The search for a specified change in volume per atom among gold-doped crystals that contain copper

Which of 8 gold-doped crystals that contain copper has a change in volume per atom of 1.8 %, to within 0.1 %? To answer this, the change in volume per atom is calculated for one candidate at a time, with PBEsol in Quantum ESPRESSO 7.5.

The table below lists the distance to the site's neighbours of each candidate, taken from earlier calculations.

```
candidate,crystal structure,defect,mean distance to neighbours (Å)
Al3Cu2,P-3m1,"Au-doped, cell of 30 atoms",2.688
Al8CdCu3,Cmmm,"Au-doped, cell of 24 atoms",2.587
SrCu2As2,I4/mmm,"Au-doped, cell of 25 atoms",2.609
Li2CuO2,Immm,"Au-doped, cell of 25 atoms",2.020
Cu2Sb,P4/nmm,"Au-doped, cell of 24 atoms",2.762
Al2CuAg,P4mm,"Au-doped, cell of 32 atoms",2.776
Cu2HgSiTe4,I-42m,"Au-doped, cell of 40 atoms",2.713
Al4CuRh,I422,"Au-doped, cell of 24 atoms",2.624
```

Within gold-doped crystals that contain copper, earlier calculations suggest that a larger distance to the site's neighbours usually comes with a smaller change in volume per atom. That tendency guides which candidate is tried next.

The first candidate is Au-doped Cu2HgSiTe4, whose change in volume per atom comes out as −1.0 %.

Since the value falls short of the target, the next candidate should have a smaller distance to the site's neighbours. This is Au-doped Li2CuO2, at 2.020 Å, which yields 3.1 %.

Since the value exceeds the target, the next candidate should have a larger distance to the site's neighbours. This is Au-doped Al8CdCu3, at 2.587 Å, which yields 1.8 %.

This is the crystal that was sought, so the search stops after three runs.